**Finding the pressure that gives CdP2 (Pna2_1) the wanted lattice parameter a**

Goal: the pressure that brings the lattice parameter a of CdP2 (Pna2_1) to 9.8313 Å, within 0.0070 Å. Each run is a calculation with HSE06 in VASP 6.6.1. The calculations can be set up at 0, 1, 2, 3 and 4 GPa, and at no other settings.

The first run, at 0 GPa, gives 9.9406 Å. The value so far is too high. Since pressure usually shortens the lattice parameters, the next run moves to 1 GPa, which gives 9.9003 Å.

A straight line through the last two runs reaches the target at about 2.7 GPa. The nearest available setting is 3 GPa, which gives 9.8330 Å. That is close enough to the target of 9.8313 Å, and the search stops after three runs.